At which strain along [110] under uniaxial stress does the transverse strain of Mg2Al5 (I4/mmm) reach 0.8 %, within 0.1 %? We answer this with PET-OMAD-S calculations in UPET. The calculations cover only the settings -2.4, -1.2, +1.2 and +2.4 %.

At +1.2 %, the starting point, the calculation yields -0.3 %. The value so far is too low. Since a crystal that is stretched in one direction usually shrinks across it, the next run moves to -2.4 %, which gives 0.8 %. Here the result reaches the target of 0.8 % within the tolerance, and the search ends.